### Computational search for a given maximum gap near the Fermi level in point defects in crystals that contain chlorine

Among 12 point defects in crystals that contain chlorine, one with a maximum gap near the Fermi level of 2.655 eV, within 0.080 eV, is sought. The maximum gap near the Fermi level is calculated for one candidate at a time at the PBE+D3(BJ) level with the unnamed plane-wave code.

The following table lists the candidates together with their distance to the site's neighbours, taken from earlier calculations.

```
candidate     crystal structure                                                                defect  mean distance to neighbours (Å)
ScCl3                       R-3  Se-doped, +1.5% biaxial strain in the (0001) plane, cell of 32 atoms                           2.6789
Zr2TiSnN4Cl4               Fmm2                                            Ta-doped, cell of 36 atoms                           2.0248
CdCl2                     P-4m2                                            Cu-doped, cell of 24 atoms                           2.2565
CaCl2                      R-3m                                            Br-doped, cell of 48 atoms                           2.8851
MgZnCl4                    C2/m   In-doped, +1.6% biaxial strain in the (100) plane, cell of 36 atoms                           2.7270
VBrCl                        Cm                                             S-doped, cell of 36 atoms                           2.3276
Al2PBrCl2                  P2/m                                            Ti-doped, cell of 24 atoms                           2.4161
Ti2BrN2Cl                  Pmm2                                             S-doped, cell of 24 atoms                           2.4091
HfTiCl8                      P2                                            Zr-doped, cell of 40 atoms                           2.5000
CuHClF                      R3m    Co-doped, −1% biaxial strain in the (0001) plane, cell of 32 atoms                           2.3394
SbI3Cl8                     P-1                                             O-doped, cell of 36 atoms                           1.8466
HfNCl                      R-3m                       25% O, +1.6% biaxial strain in the (0001) plane                           2.4277
```

Earlier results for point defects in crystals that contain chlorine show that a larger distance to the site's neighbours mostly goes with a larger maximum gap near the Fermi level, and this trend is used to guide the choice of candidates.

1. Cu-doped CdCl2 is calculated first and gives 2.198 eV.
2. The result lies below the target, and the next candidate is therefore Co-doped CuHClF, whose distance to the site's neighbours is larger at 2.3394 Å. A value of 0.688 eV is obtained.
3. Contrary to expectation, the result for Co-doped CuHClF departs further from the target. The distance to the site's neighbours thus provides only a partial guide, and the search goes on. A larger distance to the site's neighbours is sought next because the value is too low, and Se-doped ScCl3, with a distance to the site's neighbours of 2.6789 Å, gives 1.944 eV.
4. Taking a straight line through the preceding two results, a distance to the site's neighbours near 2.8711 Å is predicted. Among the remaining crystals, Br-doped CaCl2 (2.8851 Å) is nearest and yields 5.086 eV.
5. Linear estimation based on the last two results indicates a distance to the site's neighbours of roughly 2.7256 Å. The candidate nearest to this, In-doped MgZnCl4 at 2.7270 Å, results in 2.676 eV.

This result is within the tolerance, so this crystal was identified as the one sought.